Here we search for the biaxial strain in the (001) plane that brings the volume per atom of MnCuO2 (P-1) to 11.644 Å³, to within 0.030 Å³. Each trial is a calculation with r2SCAN in VASP. Only -2, -1, 0, +1 and +2 % are available as settings for the runs, and any answer must be chosen from among them.

The first run is made at −1 % and gives a value of 11.300 Å³. Because the current value is too low, we need to push it the other way. Here a basic physical fact helps: stretching a crystal usually gives it more volume. Following it, we choose 0 % and obtain 11.471 Å³. Using a straight line through the last two points, we estimate that the target lies at about +1.0 %. The run at +1 %, the nearest available setting, yields 11.641 Å³. That result is close enough to the target, 11.644 Å³, and the search ends after three runs.